Lattice parameter a of ScZr3N (Cmcm) as a function of share of Zr replaced by Hf

At which share of Zr replaced by Hf does the lattice parameter a of ScZr3N (Cmcm) come to 3.2301 Å, within 0.0030 Å? Calculations with PBE in SIESTA are used to answer this. Results can be obtained for 0, 33.3, 66.7, 83.3 and 100 %, and for no setting in between or beyond.

The initial run is at 66.7 %. It gives 3.2030 Å. The value is too low. A single run gives no direction, so a second run follows at 0 %, giving 3.2543 Å.

A straight line through the last two runs reaches the target at about 31 %. The nearest available setting is 33.3 %, which gives 3.2280 Å. With this result the target of 3.2301 Å is met within the tolerance, after three runs in total.

All runs are summarised below in order of execution.

```
share replaced (%)   a (Å)
66.7                3.2030
0                   3.2543
33.3                3.2280
```